**Locating a target volume per atom within a set of crystals that contain fluorine**

Among 12 crystals that contain fluorine, we searched for one with a volume per atom of 13.768 Å³, within 0.400 Å³, calculating one candidate at a time with VASP at the r2SCAN level. The following table lists the mean atomic mass, already known, for each of the candidates.

```json
[
  {"candidate": "NbCuBr2F", "structure": "P2/m", "mean atomic mass (u)": 67.05},
  {"candidate": "VF3", "structure": "R-3c", "mean atomic mass (u)": 26.98},
  {"candidate": "AlTlF4", "structure": "P4/mmm", "mean atomic mass (u)": 51.23},
  {"candidate": "Na4H3F", "structure": "P4/mmm", "mean atomic mass (u)": 14.25},
  {"candidate": "CsF", "structure": "CsCl type", "mean atomic mass (u)": 75.95},
  {"candidate": "HfTiF6", "structure": "Fm-3m", "mean atomic mass (u)": 42.54},
  {"candidate": "CrF3", "structure": "R-3c", "mean atomic mass (u)": 27.25},
  {"candidate": "Sn3PbF12", "structure": "P4/mmm", "mean atomic mass (u)": 49.46},
  {"candidate": "RbFeF3", "structure": "cubic perovskite", "mean atomic mass (u)": 39.66},
  {"candidate": "BaAgF6", "structure": "R-3m", "mean atomic mass (u)": 44.90},
  {"candidate": "K2GeF6", "structure": "P-3m1", "mean atomic mass (u)": 29.42},
  {"candidate": "K2CaF4", "structure": "I4/mmm", "mean atomic mass (u)": 27.75}
]
```

In earlier results for crystals that contain fluorine, crystals with a higher mean atomic mass mostly had a larger volume per atom as well, which guides the selection here.

We began with RbFeF3, whose volume per atom comes out as 14.310 Å³.

Being too high, this led us to a candidate with a lower mean atomic mass, namely K2GeF6 (29.42 u), for which the calculation gives 13.935 Å³.

This matches the target of 13.768 Å³ within the tolerance, so this crystal is the one in question.